**Adjusting the lattice parameter a of Fe2SeS (P-6m2) by pressure**

At which pressure does Fe2SeS (P-6m2) have a lattice parameter a of 3.421 Å, within 0.002 Å? Calculations with r2SCAN+SOC in the unnamed code provide the answer. We cannot choose the setting freely, because runs are possible only at 0, 2, 4 and 6 GPa.

The first run, at 4 GPa, gives 3.391 Å.

As pressure usually shortens the lattice parameters, and the present value is too low, the search moves towards 2 GPa. With this setting we obtain 3.405 Å.

A linear estimate based on the last two runs places the target at roughly −0.3 GPa. At 0 GPa, the closest setting we can use, the result is 3.420 Å.

With this value inside the tolerance, the search is complete after three runs.